I ask which of 11 crystals of space group P3m1 that contain carbon has a mean nearest-neighbour distance of 2.075 Å, within 0.010 Å, and calculate the mean nearest-neighbour distance for one candidate at a time with PET-OMat-S in UPET.

The mean atomic mass of each candidate is already known and is listed below.

| candidate | mean atomic mass (u) |
|---|---|
| HfNbWC3 | 81.88 |
| Zr2HfCN2 | 66.83 |
| HfMoSi2C4 | 47.33 |
| ZrTaCN | 74.55 |
| ZrHf2B2C | 80.31 |
| GeSnC | 67.78 |
| HfSi3Ge2C2 | 54.00 |
| GeSn2C5 | 46.26 |
| CdSiTeC | 70.03 |
| TaSi2SnC2 | 63.31 |
| TiSnPb3C3 | 103.03 |

Earlier results for crystals of space group P3m1 that contain carbon show that those with a higher mean atomic mass mostly have a larger mean nearest-neighbour distance, and I use this to guide the choice. For HfMoSi2C4, the first candidate, the result is 1.951 Å. That is too low, so I turn to a crystal with a higher mean atomic mass: TaSi2SnC2, whose mean atomic mass is 63.31 u. It gives 2.072 Å. With this result the crystal matches the target, and I stop.